Screening crystals that contain lead for a chosen effective electron mass

Question: which of the 12 crystals that contain lead has an effective electron mass of 0.79 mₑ, within 0.03 mₑ? I calculate the effective electron mass with PBEsol in Quantum ESPRESSO, one candidate at a time. Table of minimum direct gap for the candidates, taken from earlier calculations:

| candidate | minimum direct gap (eV) |
|---|---|
| CdPb4Te4S (R3m) | 0.558 |
| In4PbI6 (Pbam) | 1.555 |
| Sr2HfPbO6 (P4/m) | 1.829 |
| BaSn3Pb2O9 (P4/mmm) | 1.564 |
| Sn2Pb4P2O13 (Imm2) | 1.379 |
| Mg4PbTe4Se (R3m) | 1.586 |
| SrPbNF (R3m) | 1.530 |
| K4PbI6 (Pbam) | 3.063 |
| Pb5Te2Se2S (R3m) | 0.373 |
| SrZrHfPbO6 (F-43m) | 3.134 |
| BaSn2PbS4 (C2/m) | 0.846 |
| Pb2ClF3 (R3m) | 3.915 |

For crystals that contain lead, earlier results suggest that the effective electron mass is mostly larger where the minimum direct gap is larger. I pick candidates on that basis.

For CdPb4Te4S, the first candidate, the effective electron mass is 0.16 mₑ.

The result is too low. Next is SrZrHfPbO6, with a minimum direct gap of 3.134 eV, which is larger. It gives 0.37 mₑ.

Since the value is too low, I pick Pb2ClF3, whose minimum direct gap is larger at 3.915 eV. Result: 0.81 mₑ.

It matches 0.79 mₑ within the tolerance, so this is the crystal I wanted.